At which pressure does the Drude plasma energy of ZrN (rock salt) come to 9.096 eV, within 0.009 eV? Calculations with PBEsol in VASP 6.6.1 are used to answer this. The available settings were limited to 0, 2.5, 5 and 7.5 GPa.

With the setting at 0 GPa, the first result is 8.916 eV. With the first setting already at the limit of the range and its result too low, every remaining candidate lies on one side. Next in line is 2.5 GPa, with a result of 8.975 eV. The last two runs, joined by a straight line, point to about 7.6 GPa. The run is made at 7.5 GPa, the nearest available setting, with a result of 9.095 eV. This meets the target of 9.096 eV: at 7.5 GPa, the value is 9.095 eV, after three runs.